## The minimum direct gap of crystals of space group Cm: locating a chosen value

To find which of 9 crystals of space group Cm reaches a minimum direct gap of 0.9 eV within 0.1 eV, calculations with PBE+rVV10L in VASP 6.6.1 are made candidate by candidate. All structures had first been relaxed with PBE+D3(BJ). Each candidate's mean atomic mass is known beforehand and appears in the table below.

\begin{tabular}{lr}
\hline
candidate & mean atomic mass (u) \\
\hline
WMoSe2S2 & 83.64 \\
BiSbS3 & 85.38 \\
GaInSe2 & 85.62 \\
VInN2Cl2 & 44.11 \\
WMo2S6 & 63.12 \\
YBi2SbS6 & 82.10 \\
SnSeS & 76.58 \\
Sc2Bi2Te3Se3 & 112.76 \\
Hf2Se3S & 104.33 \\
\hline
\end{tabular}

Among crystals of space group Cm, a higher mean atomic mass has mostly gone with a smaller minimum direct gap in earlier results, and this guides the search.

1. The first candidate is Hf2Se3S, and its minimum direct gap comes out as 0.4 eV.
2. Since the result is too low, the next candidate has a lower mean atomic mass. This is SnSeS, at 76.58 u, and it gives 0.9 eV.

The crystal thus meets the target within the tolerance, and the search ended.